The density of Al3P2N (P3m1) as a function of biaxial strain in the (11-20) plane, with a search for a target value

I look for the biaxial strain in the (11-20) plane at which the density of Al3P2N (P3m1) comes to 2.47 g/cm³, within 0.01 g/cm³, using PET-OMat-S in UPET. I could only run the calculations at -1.6, -0.8, 0, +0.8 and +1.6 %.

The run at +0.8 % comes first and gives 2.50 g/cm³.

Because stretching a crystal usually lowers its density and the current value is too high, the next setting to try is +1.6 %. It gives 2.48 g/cm³. This falls within the tolerance, so I ended the search.